In this example we search 9 crystals that contain silicon for one with a minimum direct gap of 0.7 eV, within 0.1 eV. Each candidate's minimum direct gap is calculated in turn with rVV10 in VASP. A separate method, PBE, was used to relax the crystal structures before these calculations were run.

Before we start, here is the mean atomic mass of each candidate, which is known in advance.

| candidate | mean atomic mass (u) |
|---|---|
| SiGe2 (C2/m) | 57.8 |
| TiSiC2 (P-4m2) | 25.0 |
| ZrSiC2 (P6_3mc) | 35.8 |
| Sr2SiN2Cl2 (C2/m) | 43.2 |
| TiSiC2 (P6_3mc) | 25.0 |
| SiGe (Pmm2) | 50.4 |
| SiGe3 (Cm) | 61.5 |
| Si3N4 (P6_3/m) | 20.0 |
| SiC (P6_3mc) | 20.0 |

A helpful pattern from earlier results on crystals that contain silicon is that a higher mean atomic mass usually comes with a smaller minimum direct gap. We follow it when choosing.

We begin with SiC, which gives a minimum direct gap of 3.3 eV.

Too high. Following the rule of thumb, we move to a higher mean atomic mass and try SiGe (50.4 u), which gives 0.7 eV.

This is within the tolerance, so this crystal is the one we were looking for.